This search looks for the thickness of a film with (100) faces that brings the electron affinity of HfO2 (P4_2/nmc) to 1.72 eV within 0.01 eV. All runs use HSE06@PBE in GPAW. Relaxation of the structures had been done with PBE before this step. For now, the runs are limited to the settings 5.4, 7.2, 9 and 10.8 Å.

At 9 Å, the first result is 1.46 eV.

That is too low, and one run does not show which way to go, so a second run follows at 5.4 Å. It gives 1.73 eV. At 5.4 Å, the result of 1.73 eV lies within the tolerance, so the search ends after two runs.